### The pressure that gives Sc2AlP3 (P-6m2) a chosen mean nearest-neighbour distance

At which pressure does the mean nearest-neighbour distance of Sc2AlP3 (P-6m2) reach 2.577 Å? A deviation of 0.004 Å is allowed. The runs use PET-OMAD-S in UPET. The settings at which a calculation may be performed are restricted to 0, 2.5, 5 and 10 GPa.

A first calculation at 0 GPa gives 2.596 Å. So far the result was too high. It is known that pressure usually brings the atoms closer together. That pointed to 2.5 GPa as the next setting. The run gave 2.574 Å. The value is close enough to the target. No further runs are needed. Between the runs, the value 2.577 Å is reached at roughly 2.16 GPa. This comes from interpolation.